**Locating a crystal with a set density among crystals with the zinc-blende structure**

Calculations with r2SCAN+D4 in VASP are made for one candidate at a time to find which of 9 crystals with the zinc-blende structure has a density of 5.595 g/cm³ to within 0.200 g/cm³. Values of mean atomic mass, available for all candidates, are given in the following table.

| candidate | mean atomic mass (u) |
|---|---|
| PtTe | 161.34 |
| BP | 20.89 |
| SrO | 51.81 |
| PtSe | 137.03 |
| CdTe | 120.00 |
| CdS | 72.23 |
| GaAs | 72.32 |
| GaSb | 95.74 |
| GaP | 50.35 |

In earlier results for crystals with the zinc-blende structure, mean atomic masses and densities mostly moved in the same direction: a higher mean atomic mass, a higher density. This trend guides the selection here.

The search begins with BP, for which the result is 3.014 g/cm³. This is too low, so a crystal with a higher mean atomic mass is next: GaAs, with 72.32 u. It gives 5.346 g/cm³. Since the result is below target, GaSb is chosen for its higher mean atomic mass of 95.74 u. It gives 5.586 g/cm³. The value agrees with 5.595 g/cm³ within tolerance, which identifies this crystal as the one being searched for.